At which strain along [001] under uniaxial stress does the mean nearest-neighbour distance of BaNaTiBiO6 (F-43m) reach 2.1453 Å within 0.0009 Å? Determined by calculations with PBEsol in VASP. Calculations can be run at -2, -1, 0, +1 and +2 % and at no other settings.

The first run, at 0 %, gives 2.1540 Å.

It is known that stretching a crystal usually moves its atoms apart. With the value too high, this favours −1 %, which gives 2.1455 Å. That matches 2.1453 Å within tolerance, and the search stops here, after two runs.